Finding the thickness of a film with (10-10) faces that gives MgTe (wurtzite) the desired band gap

This section follows a search for the thickness of a film with (10-10) faces that brings the band gap of MgTe (wurtzite) to 2.31 eV, with a tolerance of 0.03 eV, based on LDA runs in CP2K. The calculations start from structures that had already been relaxed with PBE. Runs are available at 4, 8, 12 and 16 Å and at no other settings, which means the setting in question can only be one of these.

A first calculation at 12 Å yields 2.23 eV.

This is too low, and since one run alone does not show which way to go, a second run is made at 16 Å, giving 2.18 eV.

The previous step moved away from the target, so the calculation is repeated at 8 Å, on the other side, giving 2.32 eV.

This satisfies the tolerance, and the search is complete.